We searched for the biaxial strain in the (001) plane that brings the in-plane stress of TaNbAs2 (Imm2) to 3.6 GPa within 0.8 GPa, using PBEsol in SIESTA 5.4.2. We can run at -2.4, -1.2, +1.2 and +2.4 % and at no other setting.

A first calculation at −1.2 % yields −3.8 GPa.

The value so far is too low. Since more stretching needs more tensile stress, the next setting is +2.4 %, which gives 7.3 GPa.

A linear estimate from the last two runs puts the target at about +1.2 %, so we run the closest setting, +1.2 %, and get 3.8 GPa.

The target, 3.6 GPa, is met within tolerance, and the search ends.